The aim was to find, among 11 films that contain nitrogen, one whose minimum direct gap is 0.595 eV to within 0.030 eV. I used PBEsol in Quantum ESPRESSO 7.5 and calculated one candidate at a time.

Earlier calculations give the mean nearest-neighbour distance of all candidates, as listed below.

| candidate | crystal structure | film | mean nearest-neighbour distance (Å) |
|---|---|---|---|
| Sr2IN(11-20) | R-3m | 5.9 Å | 2.6672 |
| Sc2AlGaN4(110) | P4/mmm | 4.3 Å | 2.0448 |
| Sc3Al2N5(001) | Immm | 15.2 Å | 2.0696 |
| Ga2AsN(11-20) | R3m | 7.1 Å | 2.0438 |
| Sc2AlN3(10-10) | P-3m1 | 8.0 Å | 1.9952 |
| AlGaAsN(11-20) | R3m | 5.3 Å | 2.0219 |
| B4PN3(11-20) | P3m1 | 6.7 Å | 1.5578 |
| Sc3InN4(11-20) | R-3m | 8.0 Å | 2.1370 |
| InN(11-20) | wurtzite | 8.8 Å | 2.1103 |
| Sc3In2N5(100) | C2/m | 18.6 Å | 2.1581 |
| Al3Ga2InN6(010) | Cm | 4.8 Å | 1.8544 |

For films that contain nitrogen, earlier results indicate that a larger mean nearest-neighbour distance mostly goes with a smaller value of minimum direct gap, and I chose the candidates with this in mind.

A first run for Al3Ga2InN6(010) gives 1.469 eV. The result lies above the target, so the next candidate was Sr2IN(11-20), with a larger mean nearest-neighbour distance of 2.6672 Å. Its result is 0.455 eV. Since the result is too low, the next candidate has a smaller mean nearest-neighbour distance. I chose Sc3In2N5(100) (2.1581 Å), which gives 0.263 eV. Against the rule of thumb, Sc3In2N5(100) took the result further from the target. The mean nearest-neighbour distance alone does not decide the outcome, and the search goes on. Since the result is too low, the next candidate has a smaller mean nearest-neighbour distance. I chose Sc2AlN3(10-10) (1.9952 Å), which gives 0.833 eV. A straight line through the last two results puts the target at a mean nearest-neighbour distance of about 2.0632 Å. Of the remaining candidates, Sc3Al2N5(001) comes closest (2.0696 Å), and it gives 0.581 eV. This crystal meets the target of 0.595 eV, and I ended the search here.